**Looking through crystals that contain zirconium for a crystal of the right volume per atom**

Among 11 crystals that contain zirconium, the goal is a volume per atom of 14.3 Å³, within 0.6 Å³. Candidates are calculated individually with SevenNet-0 using SevenNet.

Here is the mean atomic mass of every candidate, which is already available.

```
candidate            mean atomic mass (u)
ZrTiVN3 (I4mm)                       38.7
Zr2N2O (I4/mmm)                      45.3
ZrAlW2C4 (C2/m)                      66.7
Zr4As4C (I4/mmm)                     75.2
Zr2Fe3Ge (P6_3/mmc)                  70.4
Sr2Zr2Se3O3 (Pmmm)                   64.3
BaZrSe3 (P6_3/mmc)                   93.1
LiZr2GaO6 (P4/mmm)                   35.5
Zr2HfSiO8 (Cm)                       43.1
Zr2SeN (P4/mmm)                      68.9
ZrTaMo (Cmmm)                       122.7
```

In crystals that contain zirconium, the mean atomic mass and volume per atom have tended to move together in earlier results: a higher mean atomic mass mostly means a larger volume per atom. That guides the search.

1. First up is Zr2N2O, and its volume per atom is 18.3 Å³.
2. Too high, so the next choice is LiZr2GaO6, whose mean atomic mass is lower at 35.5 u. The result is 13.9 Å³.

With this result the crystal counts as a match for 14.3 Å³, and no further candidates need to be checked.